Using FLEUR MaX-R8.1 with WC, band gap is calculated candidate by candidate to find which of 8 crystals that contain scandium reaches 0.748 eV within 0.050 eV. The structures used here come from relaxations with PBEsol.

Each candidate's mean atomic mass, available beforehand, is tabulated below.

| candidate | structure | mean atomic mass (u) |
|---|---|---|
| YSc6InN8 | C2/m | 36.6 |
| YScIn2N4 | P4/mmm | 52.4 |
| Sc4InN5 | R-3m | 36.5 |
| YSc3In2N6 | Pmm2 | 44.8 |
| Sc3InC | Pm-3m | 52.3 |
| YSc2In2N5 | C2/m | 47.8 |
| Sc3Al2InN6 | Cm | 32.3 |
| ScIn3 | Cu3Au type | 97.4 |

Guided by earlier results for crystals that contain scandium, in which a higher mean atomic mass mostly accompanies a smaller band gap, the search picks candidates accordingly.

The calculation for YSc6InN8 comes first and returns 0.344 eV. Since the value is too low, Sc3Al2InN6 is tried next, having a lower mean atomic mass of 32.3 u. It yields 1.156 eV. Following a straight line through the last two results points to a mean atomic mass of roughly 34.5 u. The nearest candidate, Sc4InN5 with 36.5 u, gives 0.402 eV. The search concluded without a match. Based on the results obtained and the rule guiding the selection, the desired crystal should have a mean atomic mass between 32.3 u and 36.5 u, yet none of the remaining untried candidates falls within this range. The closest computed value, 0.402 eV, was found for Sc4InN5.